Using RPBE+D3 in GPAW, we calculate the band gap of 14 crystals that contain sulfur one at a time until one comes to 2.889 eV, within 0.100 eV. For each candidate, the volume per atom is available from previous calculations and is listed below.

| candidate | volume per atom (Å³) |
|---|---|
| Cd4Te3S (P-43m) | 32.6 |
| MgS (rock salt) | 17.5 |
| Mg2SeS (P-4m2) | 24.2 |
| Zn2SeS (P-4m2) | 21.2 |
| GaInS2 (P6_3mc) | 24.6 |
| Ga4TeSe2S (P3m1) | 26.1 |
| Cd2SeS (P-4m2) | 27.1 |
| Bi2Te2S (R3m) | 32.0 |
| Sb2Te2S (R3m) | 29.9 |
| Ga2SeS (P-3m1) | 24.0 |
| Li3PS4 (I-42m) | 19.2 |
| Cd2TeS (P-4m2) | 30.0 |
| Cd4TeS3 (P-43m) | 27.7 |
| In2SeS (P-3m1) | 28.7 |

Within crystals that contain sulfur, earlier results show the volumes per atom and band gaps mostly moving in opposite directions, with a larger volume per atom usually meaning a smaller band gap. This is what guides our choice. Starting with Cd4Te3S, we get 0.699 eV. That is too low, so next comes a crystal with a smaller volume per atom: Zn2SeS, whose volume per atom is 21.2 Å³. It gives 1.750 eV. To bring the result up, we choose MgS, whose volume per atom is smaller at 17.5 Å³. The calculation gives 2.968 eV. With this result inside the tolerance, the search has found its crystal after three runs.